# Target effective electron mass in crystals that contain cadmium

Which of 12 crystals that contain cadmium has an effective electron mass within 0.03 mₑ of 0.59 mₑ? Candidates are calculated one by one with WC in SIESTA. The calculations use geometries relaxed earlier with PBE. The band gap of each candidate is known from earlier calculations and is listed below.

```
candidate	structure	band gap (eV)
MgZn2CdO4	P3m1	0.49
Mg2ZnCdO4	P4mm	0.45
MgZnCd2Se4	I-4	1.12
Zn2CdSeS2	P3m1	0.57
Mn2CdO4	Fddd	0.82
Cd2SiSnN4	Pc	0.61
Mg2ZnCdO4	Cm	1.12
CrAlCdS4	Imma	1.02
Li2Nb2CdO7	I4/mmm	1.55
Zn2Ga2CdGeO8	Cm	0.58
CaCdC2O6	R-3	3.26
MgCdC2O6	R-3	3.40
```

To steer the search, the trend from earlier results for crystals that contain cadmium is used. Where the band gap is larger, the effective electron mass is mostly larger as well. The first calculation, for Mg2ZnCdO4 (Cm), yields an effective electron mass of 0.21 mₑ. Since the value is below the target, a crystal with a larger band gap is chosen next. This is CaCdC2O6 (3.26 eV), which gives 0.83 mₑ. Since the value is above the target, a crystal with a smaller band gap is chosen next. This is Li2Nb2CdO7 (1.55 eV), which gives 0.42 mₑ. The search ends without a match. Judging from the results so far and the rule guiding the search, the wanted crystal should have a band gap between 1.55 eV and 3.26 eV, but none of the remaining candidates falls in that range. The closest result was that of Li2Nb2CdO7, at 0.42 mₑ.